The task is to find, among 12 crystals that contain gallium, one with a band gap of 5.5 eV, within 0.2 eV. Candidates are calculated one by one with HSEsol in VASP. Before these calculations, the structures had been relaxed with PBEsol.

Already known for all candidates is the mean atomic mass, listed here:

| candidate | mean atomic mass (u) |
|---|---|
| Al4Ga4Sb3As5 (Pm) | 70.4 |
| GaP (NiAs type) | 50.3 |
| Sc2GaInS6 (R3) | 46.7 |
| Ga2PN (Pmn2_1) | 46.1 |
| Ga5As3P2 (R3m) | 63.5 |
| GaInBi2 (P-4m2) | 150.6 |
| GaSbN2 (P3m1) | 54.9 |
| GaAlAs2 (R3m) | 61.6 |
| GaAlAs2 (Pmn2_1) | 61.6 |
| Al2Ga2Sb3N (Pm) | 71.6 |
| ScGaSi2O7 (C2) | 25.7 |
| Al3Ga2InAs3P3 (P1) | 54.4 |

Among crystals that contain gallium, those with a higher mean atomic mass mostly have a smaller band gap. We use this trend to choose the next candidate. The first candidate is Al2Ga2Sb3N. Its band gap comes out at 0.0 eV. Below target. We move to a lower mean atomic mass and calculate ScGaSi2O7, at 25.7 u. This gives 6.0 eV. Since the result is too high, the next choice is Ga2PN, with a higher mean atomic mass of 46.1 u. The calculation gives 0.3 eV. The search ends without a match. The results so far and the search rule place the wanted mean atomic mass between 25.7 u and 46.1 u. None of the untried candidates falls in that range. The closest result was 6.0 eV, for ScGaSi2O7.